Using Stillinger-Weber in LAMMPS 22 Jul 2025, I calculate the elastic constant C13 of 13 crystals that contain sulfur one at a time until one gives 43.7 GPa within 1.0 GPa. I list below the volume per atom of each candidate, as known from earlier calculations.

```
candidate      structure  volume per atom (Å³)
Cd3HgTe2SeS         P3m1                 29.89
ZnCd2HgSe2S2         R3m                 25.09
Cd3TeSeS            P3m1                 28.63
Zn2HgTe2S           P3m1                 26.76
Cd4TeS3             P3m1                 26.87
Cd6SeS5            P-4m2                 25.29
Zn5CdS6             P3m1                 20.56
Hg2SeS            P6_3mc                 26.57
CdHg2Te2S           P3m1                 30.57
Zn4Hg4TeSe3S4       P3m1                 24.68
Cd4Te2SeS           P3m1                 29.93
Zn2TeS               R3m                 24.27
Cd3Hg2SeS4         I-4m2                 25.53
```

Among crystals that contain sulfur, those with a larger volume per atom have mostly shown a lower elastic constant C13 in earlier results. I relied on this when selecting candidates.

For Cd4Te2SeS, the first candidate, I get 29.4 GPa.

Too low, so next comes Cd3Hg2SeS4 with a smaller volume per atom of 25.53 Å³, giving 43.3 GPa.

This crystal meets the target of 43.7 GPa, which ends the search.